## Strain along [001] under uniaxial stress needed for a chosen minimum direct gap in Si3SnO8 (P2/m)

I look for the strain along [001] under uniaxial stress that gives Si3SnO8 (P2/m) a minimum direct gap of 3.87 eV, within 0.01 eV. Method: r2SCAN, run in VASP 6.6.1. I can only run the calculation at -1.5, -0.75, 0, +0.75 and +1.5 %.

Starting point 0 %. Result: 3.91 eV. Too high. One run does not show which way to go, so I try -1.5 %. It gives 4.02 eV.

A linear estimate gives about +0.55 %. I take +0.75 %, the nearest setting, and get 3.87 eV. This result is within the tolerance, so no further runs are needed.